## Which of the crystals that contain palladium has the Fermi velocity we are after?

Which of 16 crystals that contain palladium has a Fermi velocity of 4.64 ×10⁵ m/s, within 0.20 ×10⁵ m/s? To find out, we calculate the Fermi velocity with PBEsol in VASP 6.6.1, one candidate at a time.

We can start from earlier results, which give the following values of volume per atom for the candidates.

```
candidate	volume per atom (Å³)
CoNi2Pd (P3m1)	11.7
TiAgPdSi (F-43m)	14.8
Pd2Mo (Immm)	14.5
ZrTaZnPd (P4mm)	16.9
AgAuPdSn (P3m1)	20.3
FeCoNiPd (P2/m)	11.8
AuPd2Bi (Heusler)	17.7
ScGaPd2 (Heusler)	15.6
PdSe (rock salt)	17.6
CuPdSb2 (P-3m1)	19.6
MgPd3 (I4/mmm)	15.0
AuPd2 (Immm)	15.3
Ni2Pd (Immm)	11.9
LaPd2Si (R-3m)	19.6
TiPd (Pmma)	15.1
Ti2AuPd (Pmm2)	15.6
```

Earlier results for crystals that contain palladium offer a useful guide: those with a larger volume per atom mostly have a higher Fermi velocity as well. The search begins with FeCoNiPd, giving 3.19 ×10⁵ m/s. The value lies below the target. A crystal with a larger volume per atom should help, so Pd2Mo (14.5 Å³) is next, giving 4.62 ×10⁵ m/s. So this is the crystal we set out to find, and it took two runs to get there.